# Screening crystals of space group P-6m2 for a target density

The task is to find a crystal with a density of 4.92 g/cm³ among 12 crystals of space group P-6m2. A result within 0.20 g/cm³ counts. We run optB86b-vdW in VASP, one candidate at a time. We already know the mean atomic mass for every candidate. Here it is:

```
candidate   mean atomic mass (u)
Cr6GeSn                     62.9
WMoSe2S2                    83.6
AlBPN                       20.7
ZnSnN2                      53.0
TaWTe2Se2                  129.7
InBPN                       42.7
CdSiN2                      42.1
MnFeNi2Ge2                  62.2
NbWSe4                      98.8
GaInSe2                     85.6
GaBPN                       31.4
WMo3Te8                    124.4
```

We can use a trend seen in crystals of space group P-6m2. Those with a higher mean atomic mass mostly have a higher density.

Our first calculation is for TaWTe2Se2. It gives 9.11 g/cm³.

Since the value exceeds the target, the next candidate should have a lower mean atomic mass. This is Cr6GeSn, at 62.9 u, which yields 7.98 g/cm³.

Too high, so the next pick has a lower mean atomic mass. That is AlBPN, at 20.7 u, and it comes out at 2.22 g/cm³.

Draw a straight line through the last two results. It puts the target at a mean atomic mass of about 40.5 u. Of the candidates left, CdSiN2 comes nearest, at 42.1 u. It gives 4.80 g/cm³.

We have found the crystal we were looking for. The search is over.